Among 12 crystals of space group R-3c that contain selenium, one with a formation energy of −1.88 eV/atom is wanted. Results within 0.08 eV/atom count as a match. The formation energy comes from r2SCAN calculations in VASP, done for one candidate after another.

The table below lists the mean nearest-neighbour distance of each candidate. These values come from earlier calculations.

```
candidate  mean nearest-neighbour distance (Å)
In2Se3                                   2.702
LiBiSe3                                  2.542
Fe2Se3                                   2.373
Ga2Se3                                   2.531
LaAlSe3                                  2.627
LiNbSe3                                  2.533
LaCrSe3                                  2.620
CdSe3C                                   2.046
CdSeO3                                   1.912
LiTaSe3                                  2.526
Y2Se3                                    2.831
ZnSe3C                                   2.013
```

The choice of candidate follows earlier results. For crystals of space group R-3c that contain selenium, the formation energy mostly falls as the mean nearest-neighbour distance rises. For the first run, I chose LiBiSe3. Its calculated formation energy is −0.28 eV/atom. The value lies above the target. A crystal with a larger mean nearest-neighbour distance is therefore next. This is In2Se3, at 2.702 Å. The result is −0.64 eV/atom. Since the value is too high, the search moves to a larger mean nearest-neighbour distance. The next candidate is Y2Se3, with 2.831 Å. It gives −2.19 eV/atom. After three runs, no matching crystal was found. The search rule and the earlier results set the expected mean nearest-neighbour distance between 2.702 Å and 2.831 Å. However, no untried candidate has a mean nearest-neighbour distance in this interval. The nearest result belongs to Y2Se3, with a value of −2.19 eV/atom.